The search covers 12 films with (100) faces, looking for one with an ionisation energy of 3.41 eV, within 0.10 eV. Each candidate is calculated separately with PBEsol in GPAW 26.7.0. Earlier calculations supply one number per candidate, the band gap:

```json
[
  {"candidate": "Ga2AsCl(100)", "crystal structure": "Pmn2_1", "film": "8.0 Å", "band gap (eV)": 1.23},
  {"candidate": "Ga2SeS(100)", "crystal structure": "Pmn2_1", "film": "5.6 Å", "band gap (eV)": 0.33},
  {"candidate": "Ba2CdAs2(100)", "crystal structure": "Cmc2_1", "film": "9.1 Å", "band gap (eV)": 0.53},
  {"candidate": "Ag2Se(100)", "crystal structure": "Cmcm", "film": "4.6 Å", "band gap (eV)": 1.79},
  {"candidate": "HfO2(100)", "crystal structure": "P4_2/nmc", "film": "10.7 Å", "band gap (eV)": 3.69},
  {"candidate": "Cd2PbS3(100)", "crystal structure": "Imm2", "film": "4.2 Å", "band gap (eV)": 2.45},
  {"candidate": "ZrS2(100)", "crystal structure": "Pca2_1", "film": "12.8 Å", "band gap (eV)": 1.09},
  {"candidate": "Mg2CdO3(100)", "crystal structure": "C2/m", "film": "19.8 Å", "band gap (eV)": 1.74},
  {"candidate": "TiO2(100)", "crystal structure": "rutile", "film": "9.2 Å", "band gap (eV)": 2.42},
  {"candidate": "SrZnNF(100)", "crystal structure": "P4/nmm", "film": "7.3 Å", "band gap (eV)": 1.03},
  {"candidate": "Zr4HfO10(100)", "crystal structure": "I4/m", "film": "8.0 Å", "band gap (eV)": 0.85},
  {"candidate": "MgCdF4(100)", "crystal structure": "Cmmm", "film": "13.9 Å", "band gap (eV)": 3.07}
]
```

Among films with (100) faces, a larger band gap has mostly gone with a higher ionisation energy in earlier results, and the search uses this to pick candidates.

The search starts with Mg2CdO3(100), whose ionisation energy turns out to be 4.77 eV. The result lies above the target. We move to a crystal with a smaller band gap, Ba2CdAs2(100) (0.53 eV), and get 3.46 eV. This is the crystal the search was looking for, found after two runs.